### Screening crystals with the cubic Laves structure for a target density of states near the Fermi level

One by one, 8 crystals with the cubic Laves structure can be calculated with WC in Elk. The question is which of them has a density of states near the Fermi level of 0.531 states/eV per atom, within 0.010 states/eV per atom. All geometries had first been relaxed with PBEsol, a different method from the one used here.

The mean atomic masses of all candidates are known from the start:

| candidate | mean atomic mass (u) |
|---|---|
| Au2Bi | 201.0 |
| ZrMo2 | 94.4 |
| Au2As | 156.3 |
| Au2Sb | 171.9 |
| ZrZn2 | 74.0 |
| ZrW2 | 153.0 |
| YNi2 | 68.8 |
| NaAu2 | 139.0 |

The search is guided by earlier results for crystals with the cubic Laves structure, in which a higher mean atomic mass usually came with a lower density of states near the Fermi level.

1. First up is Au2Bi, which gives 0.227 states/eV per atom.
2. The result lies below the target. We move to a crystal with a lower mean atomic mass, Au2As (156.3 u), and get 0.253 states/eV per atom.
3. Since the result is too low, the search turns to NaAu2, whose mean atomic mass is lower at 139.0 u. Its result is 0.228 states/eV per atom.
4. Contrary to the rule of thumb, NaAu2 lands further from the target, a sign that mean atomic mass alone does not decide the outcome. We go on. Since the result is too low, the search turns to ZrMo2, whose mean atomic mass is lower at 94.4 u. Its result is 0.532 states/eV per atom.

That matches the target of 0.531 states/eV per atom within the tolerance, so the search ends with this crystal.